The goal is a lattice parameter a of 3.1996 Å for TiSnC2 (R-3m), within 0.0010 Å. We change the pressure and calculate the lattice parameter a with PBEsol, using VASP 6.6.1. You can run the calculation at 0, 1.5, 3 and 6 GPa, but at no other setting.

The search starts at 0 GPa, with a result of 3.2140 Å. So far the result is too high. We use a known fact here: pressure usually shortens the lattice parameters. This points to 1.5 GPa, which gives 3.2071 Å. A straight line through the last two points crosses the target near 3.1 GPa. The closest setting we can run is 3 GPa. It gives 3.2000 Å. This is within the tolerance, so the search ends.

The following table gives each run from the steps above, in the order they were made.

| pressure (GPa) | a (Å) |
|---|---|
| 0 | 3.2140 |
| 1.5 | 3.2071 |
| 3 | 3.2000 |